Shear strain between [110] and [001] as a route to a target minimum direct gap in ZnTe (zinc blende)

The aim is to find the shear strain between [110] and [001] at which ZnTe (zinc blende) has a minimum direct gap of 1.22 eV, within 0.01 eV. Each run is a PBEsol calculation in Quantum ESPRESSO 7.5. The available settings are 0, +1.2, +2.4 and +3.6 %, and no others can be run.

The first setting is 0 %, and it gives 1.26 eV.

The result of the first run, taken at an end of the available settings, is too high. This leaves the settings on one side only. With +1.2 %, the calculation gives 1.22 eV. That lies within the tolerance around the target of 1.22 eV. The search stops here.